## Picking one of the crystals of space group Amm2 by its density

Among 14 crystals of space group Amm2, which one reaches a density of 6.03 g/cm³, within 0.40 g/cm³? We calculate the density with MACE-MPA-0 in MACE 0.3.16, candidate by candidate.

We already know the mean atomic mass of every candidate. It is listed below:

```
candidate	mean atomic mass (u)
Hf3NbN2	109.4
SiSn3C4	54.0
Ti3Al8Mo	38.0
In2W2BC	103.4
Zn3HgSe2S2	77.3
HfRh3Ir3As4	124.0
CuPt	129.3
Hf2TlSbO6	77.9
Ba2ZrTiO6	51.0
Si5C3	22.1
Mn2AsPO8	28.6
BaScSiGe	70.8
TaNb2N3	68.1
PdWMoSi3	78.4
```

Among crystals of space group Amm2, a higher mean atomic mass mostly goes with a higher density. Earlier results show this. It guides which candidate to try next.

We start with Si5C3. The result is 2.90 g/cm³. The result is too low. Ba2ZrTiO6 has a higher mean atomic mass, namely 51.0 u. It comes out at 5.79 g/cm³. That crystal meets the target of 6.03 g/cm³. The search ends after two runs.